The task is to find the biaxial strain in the (0001) plane at which the volume per atom of MgGeN2 (P3m1) reaches 11.865 Å³, within 0.040 Å³. Calculations with PBEsol in VASP answer this. Calculations are available only at -2, -1, 0, +1 and +2 %.

The search starts at 0 %. The result is 11.971 Å³. A result that is too high calls for a change of setting. The change is chosen because stretching a crystal usually gives it more volume. -2 % is taken next. It yields 11.606 Å³. A linear estimate from the last two runs puts the target near -0.6 %. The closest setting that can be used is -1 %. The run there gives 11.789 Å³. Settings -1 % and 0 % are neighbours. One result lies above 11.865 Å³, the other below it. Both are outside the tolerance. The closer result belongs to -1 % and is 11.789 Å³. A linear estimate places the target at about -0.6 %.

The table below lists all runs described above, in the order in which they were made.

| strain (%) | volume per atom (Å³) |
|---|---|
| 0 | 11.971 |
| -2 | 11.606 |
| -1 | 11.789 |